The question is which of 9 crystals that contain hydrogen has a band gap of 3.49 eV, to within 0.20 eV. The band gap is calculated for one candidate at a time with AM05 in VASP. These runs used structures relaxed previously with PBEsol.

Below, for each candidate, is its mean atomic mass, which is known beforehand.

```
candidate   structure  mean atomic mass (u)
CsKMnH6         F-43m                  25.9
CaH12Cl2O6       P321                  10.4
CaH12I2O6        P321                  19.1
BaTiCuH6        F-43m                  28.3
CaTiCuH6        F-43m                  17.5
TiCuPbH6        F-43m                  36.1
NaH         rock salt                  12.0
Ba8As4H2O      I4/mmm                  94.4
CaH12Br2O6       P321                  14.7
```

Earlier results for crystals that contain hydrogen show that those with a higher mean atomic mass mostly have a smaller band gap, which guides the choice here.

We begin with Ba8As4H2O. Its band gap is calculated as 0.54 eV. Below target, hence a candidate with a lower mean atomic mass: TiCuPbH6, with 36.1 u, giving 0.00 eV. TiCuPbH6 went the wrong way, contrary to the rule of thumb. Clearly mean atomic mass does not settle the matter on its own, and we carry on. Since that is too low, CaH12Cl2O6 is run next for its lower mean atomic mass (10.4 u). It gives 5.25 eV. Linear estimate from the last two results: a mean atomic mass of about 19.0 u. The closest remaining candidate is CaH12I2O6, at 19.1 u, which gives 3.48 eV. This crystal is the one sought, and the search ends.